Search over 13 films with (100) faces that contain selenium for an ionisation energy of 4.69 eV, within 0.05 eV. One PBEsol calculation per candidate, run in Quantum ESPRESSO. Earlier calculations give the band gap of each candidate:

| candidate | crystal structure | film | band gap (eV) |
|---|---|---|---|
| Pb3TeSeS(100) | I4mm | 8.7 Å | 0.69 |
| Cs2NbCuSe4(100) | Fddd | 5.7 Å | 0.23 |
| MgCd4Te3Se2(100) | I-4m2 | 4.5 Å | 1.83 |
| Cd3Hg2Se5(100) | I-4m2 | 6.5 Å | 0.98 |
| Zr3Se2O4(100) | – | 8 Å, Se at the surface | 1.83 |
| Pb5TeSe2S2(100) | I4mm | 4.3 Å | 1.50 |
| Zn5TeSeS3(100) | Imm2 | 5.9 Å | 1.35 |
| ZrHfSe4(100) | I-4m2 | 7.9 Å | 0.39 |
| Te5Se(100) | C2 | 5.9 Å | 0.35 |
| Zn4CdSe4S(100) | Imm2 | 4.0 Å | 2.34 |
| Zn2TeSe(100) | Pmn2_1 | 8.3 Å | 2.09 |
| CsInSe3(100) | P2_1/c | 8.0 Å | 1.76 |
| Hf3Se2O4(100) | – | 8 Å, Se at the surface | 0.79 |

Earlier results for films with (100) faces that contain selenium show that those with a larger band gap mostly have a higher ionisation energy. This guides the choice of the next candidate.

1. The first candidate is Zn4CdSe4S(100). Its ionisation energy comes out as 5.82 eV.
2. To bring the value down, Cd3Hg2Se5(100) is chosen for its smaller band gap (0.98 eV). Result: 5.41 eV.
3. The result is too high. Moving to a smaller band gap, Cs2NbCuSe4(100) at 0.23 eV gives 3.89 eV.
4. From the last two results on a straight line, the target lies at about 0.62 eV in band gap. The run on Pb3TeSeS(100) (0.69 eV) gives 4.65 eV.

This crystal meets the target within the tolerance. The search stops here.